This section describes a search among 10 crystals of space group R3m that contain nitrogen for a density of 13.79 g/cm³, within a tolerance of 0.30 g/cm³. Each candidate was calculated in turn with PBEsol as implemented in VASP.

The table below lists the mean atomic mass of each candidate, which is already known.

```
candidate   mean atomic mass (u)
ZrTi2Ta2N5                  61.9
Ti2TaNbN4                   53.2
Hf2Nb2RuN5                  71.4
TaCrCN                      64.7
WMoN                        97.9
AlCuBrN                     46.1
YSc2AlN4                    32.7
YScIn2N4                    52.4
Al2In2AsN5                  42.9
BSbN2                       40.1
```

In earlier results for crystals of space group R3m that contain nitrogen, the mean atomic mass and the density mostly rise together, so that a higher mean atomic mass goes with a higher density. We use this to pick candidates. Starting with Hf2Nb2RuN5, we obtain a density of 11.16 g/cm³. The result falls short of the target, which points to a crystal with a higher mean atomic mass. For WMoN, with 97.9 u, the value is 13.71 g/cm³. This crystal satisfies the target of 13.79 g/cm³, which ends the search.